Question: which of 8 crystals of space group Ibam has a band gap of 2.04 eV, within 0.20 eV? We calculate the band gap one candidate at a time, using HSE06@PBE in GPAW. All calculations start from structures relaxed with r2SCAN+D3(BJ).

The table below gives the known mean atomic mass of each candidate.

| candidate | mean atomic mass (u) |
|---|---|
| GeS2 | 45.58 |
| BeCl2 | 26.64 |
| BeI2 | 87.60 |
| SiSe2 | 62.01 |
| SiS2 | 30.74 |
| SnSe2 | 92.22 |
| BeBr2 | 56.27 |
| GeSe2 | 76.86 |

The choice is guided by earlier results for crystals of space group Ibam. They show that a higher mean atomic mass mostly comes with a smaller band gap. For BeBr2, the first candidate, we get 6.52 eV. This is too high. So we pick a crystal with a higher mean atomic mass: SnSe2, at 92.22 u. It gives 2.12 eV. The result is close enough to the target. So this crystal is the one we wanted.